Finding a crystal with a given band gap among crystals that contain tellurium

Here is a search problem. Which of these 12 crystals that contain tellurium has a band gap of 0.96 eV to within 0.10 eV? We answer it with GPAW at the GLLB-SC level, one candidate after another. Before these calculations, the crystal structures had been relaxed with r2SCAN.

To guide the choice, we use the mean atomic mass, which is known for all candidates:

```
candidate,structure,mean atomic mass (u)
Cd2TeSe,C2,108
SnPb2Te2S,Cm,137
Sn4TeSeS6,C2,73
SrCaTe2,P4/mmm,96
Mg5PbTe2Se4,Cm,75
MgZn2TeSe2,Cmc2_1,73
Mg2TeSe,P-4m2,64
MgZn2Te3,Cm,90
SrGa2Te4,Cccm,105
Mg2ZnCdHg2Te6,Pmn2_1,116
Mg2Cd3Hg3Te8,P222,126
Zn5HgTe6,P3m1,108
```

For crystals that contain tellurium, earlier results show the mean atomic mass and the band gap mostly moving in opposite directions, so a higher mean atomic mass suggests a smaller band gap. That guides our choice.

Our first calculation is for MgZn2TeSe2, and it gives a band gap of 2.01 eV.

Since the result exceeds the target, the next candidate has a higher mean atomic mass. This is SrCaTe2 (96 u), which gives 3.35 eV.

Contrary to what we expected, SrCaTe2 is further from the target. Clearly, more than the mean atomic mass matters. Since the result exceeds the target, the next candidate has a higher mean atomic mass. This is SnPb2Te2S (137 u), which gives 0.91 eV.

So this crystal is the one we were looking for.